A density of states near the Fermi level of 0.888 states/eV per atom, within 0.030 states/eV per atom, is the target for a search among 13 crystals that contain cobalt. Each candidate is calculated in turn with RPBE in GPAW 26.7.0. The calculations were performed on structures relaxed in advance with PBEsol. The mean atomic mass is already known for each candidate and is listed below.

| candidate | structure | mean atomic mass (u) |
|---|---|---|
| AlCoCu2 | P4mm | 53.25 |
| Co5Cu | P-62m | 59.70 |
| Fe5Co4Pd | P4/m | 62.14 |
| Al2CoPt | P4/mmm | 76.99 |
| Co3PtSiS2 | R-3m | 66.30 |
| CaCoNiAs2 | I-4m2 | 61.51 |
| CoNiS2 | P-3m1 | 45.44 |
| TaCo3 | Cu3Au type | 89.44 |
| MnCoB2 | Pmn2_1 | 33.87 |
| CoIr2 | CdI2 type | 147.79 |
| InCoAu | P6_3/mmc | 123.57 |
| CoPtB2 | Pmn2_1 | 68.91 |
| Co2Ir | CdI2 type | 103.36 |

For crystals that contain cobalt, earlier results indicate that the density of states near the Fermi level is mostly higher where the mean atomic mass is higher. Candidates are chosen accordingly.

Calculation of the first candidate, CoIr2, yields 1.060 states/eV per atom. A lower mean atomic mass is sought because the last value is too high. The candidate Co2Ir (103.36 u) is taken and gives 1.286 states/eV per atom. The value obtained for Co2Ir moved in the wrong direction, so the mean atomic mass alone does not decide the outcome. Further candidates are calculated. With the result too high, Co5Cu is calculated next, as its mean atomic mass of 59.70 u is lower. The value obtained is 0.726 states/eV per atom. A straight line through the last two results puts the target at a mean atomic mass of about 72.33 u. Of the remaining candidates, CoPtB2 comes nearest (68.91 u) and gives 0.401 states/eV per atom. A step away from the target is seen for CoPtB2, against the rule of thumb. The mean atomic mass is thus not all that matters. The search is resumed. As the last value lies below the target, TaCo3, with a higher mean atomic mass of 89.44 u, follows. It yields 0.885 states/eV per atom. This is the crystal that was looked for. The search is concluded after five runs.